Finding the thickness of a film with (100) faces that gives Hf4CN2 (I4/mmm) the required work function

We want the thickness of a film with (100) faces at which Hf4CN2 (I4/mmm) has a work function of 3.227 eV, to within 0.002 eV. The runs below use LDA in VASP 6.6.1. Only the settings 4.5, 6.7, 8.9 and 11.2 Å can be used here, so any value in between has to be judged from these runs.

At 11.2 Å, the result is 3.234 eV. Starting from an extreme setting, the first result was too high. Settings on that side are exhausted by definition, so we move inward to 6.7 Å. The result there is 3.185 eV.

The target is bracketed by 6.7 Å and 11.2 Å. A run at 8.9 Å, in between, gives 3.228 eV. That meets the target within the tolerance, which ends the search after three runs.